Among 10 crystals that contain palladium, a crystal with a mean nearest-neighbour distance within 0.02 Å of 2.49 Å is sought. Each candidate is calculated in turn with PBEsol, using VASP.

The mean atomic mass of each candidate is already known and is listed below.

```json
[
  {"candidate": "PdRuSi2", "structure": "P2_1", "mean atomic mass (u)": 65.9},
  {"candidate": "LiPdPt6", "structure": "P4/mmm", "mean atomic mass (u)": 160.5},
  {"candidate": "CaPd2As2", "structure": "I4/mmm", "mean atomic mass (u)": 80.6},
  {"candidate": "K2PdBrCl3", "structure": "Amm2", "mean atomic mass (u)": 53.0},
  {"candidate": "TiZnPd2", "structure": "P4/mmm", "mean atomic mass (u)": 81.5},
  {"candidate": "AuPdSn4Bi4", "structure": "P222_1", "mean atomic mass (u)": 161.4},
  {"candidate": "Na4PdPtC4", "structure": "P-3m1", "mean atomic mass (u)": 44.2},
  {"candidate": "YPdSn", "structure": "half-Heusler", "mean atomic mass (u)": 104.7},
  {"candidate": "AgHg4Pd4", "structure": "I4/mmm", "mean atomic mass (u)": 148.4},
  {"candidate": "MnPdSb", "structure": "I-4m2", "mean atomic mass (u)": 94.4}
]
```

Earlier results for crystals that contain palladium show that those with a higher mean atomic mass mostly have a larger mean nearest-neighbour distance. This trend guides the choice of candidates. Starting with AgHg4Pd4, the result is 2.80 Å. This lies above the target. With its lower mean atomic mass of 94.4 u, MnPdSb is calculated next and gives 2.66 Å. Being above the target, this calls for a lower mean atomic mass. PdRuSi2, at 65.9 u, gives 2.45 Å. A straight line through the last two results puts the target at a mean atomic mass of about 71.3 u. Of the remaining candidates, CaPd2As2 comes nearest (80.6 u) and gives 2.64 Å. After four runs, the search was closed without finding the sought crystal. The results indicate that a match requires mean atomic mass from 65.9 u to 80.6 u. None of the candidates not yet computed lies within these bounds. The best result was 2.45 Å, obtained for PdRuSi2.